# Si3N4 (P6_3/m): locating a target mean nearest-neighbour distance as a function of share of Si replaced by Sn

The share of Si replaced by Sn required for the mean nearest-neighbour distance of Si3N4 (P6_3/m) to reach 2.039 Å, within a tolerance of 0.020 Å, is located by a series of MACE-MPA-0 runs in MACE. The accessible settings were limited to 0, 16.7, 50, 83.3 and 100 %, and no intermediate values were considered.

The first run, at 0 %, gives 1.742 Å. The value from the first run at an extreme setting was found to be too low, which left settings on one side only. 16.7 % was taken next and gave 1.759 Å. The last step went in the right direction but not far enough, so 50 % is tried next, giving 1.823 Å. Since the target has not yet been reached, the setting is moved further in the same direction to 83.3 %, where 1.960 Å is obtained. The direction is confirmed but the distance is too short, so the next run is placed at 100 %. It results in 2.047 Å. The tolerance is therefore satisfied, and the search was completed after five runs.